Data on ZrFe2Si2 (I4/mmm): biaxial strain in the (001) plane and the resulting density of states near the Fermi level

Runs with PBE in VASP are used to find the biaxial strain in the (001) plane at which ZrFe2Si2 (I4/mmm) has a density of states near the Fermi level of 0.58 states/eV per atom, to within 0.02 states/eV per atom. Calculations are available only at the following settings: -2.4, -1.2, 0, +1.2 and +2.4 %.

A first calculation at +1.2 % gives 0.66 states/eV per atom.

This is too high, and one run does not show which way to move, so a second run is made at +2.4 %. It gives 0.57 states/eV per atom.

That is close enough to 0.58 states/eV per atom, and no further runs are made. In total two runs were needed.